The density of crystals that contain nitrogen: a search for a wanted value

Using the unnamed code with PBEsol, we calculate the density of 9 crystals that contain nitrogen one at a time, until one reaches 2.97 g/cm³ within 0.20 g/cm³. We already know the mean atomic mass of each crystal, and the table gives these values.

```
candidate   structure  mean atomic mass (u)
MgSiN2           P3m1                 20.10
AlGaPN          I-4m2                 35.42
ZrHf2Ti2N5       C2/m                 61.40
Zr3N4           I-43d                 47.10
Ga4InAs4N         R3m                 70.74
TaCrN2           R-3m                 65.24
SiGe5N8           I-4                 35.95
Nb2AlN       P6_3/mmc                 56.70
TiTaNbN3         I4mm                 60.62
```

To choose among the candidates, we use a trend seen in earlier results for crystals that contain nitrogen: those with a higher mean atomic mass mostly show a higher density. We start the search with AlGaPN and obtain 4.56 g/cm³. The result is above the target. We therefore choose a candidate with a lower mean atomic mass, namely MgSiN2 at 20.10 u, and obtain 3.07 g/cm³. Since this falls within the tolerance, this crystal is the answer, found after two runs.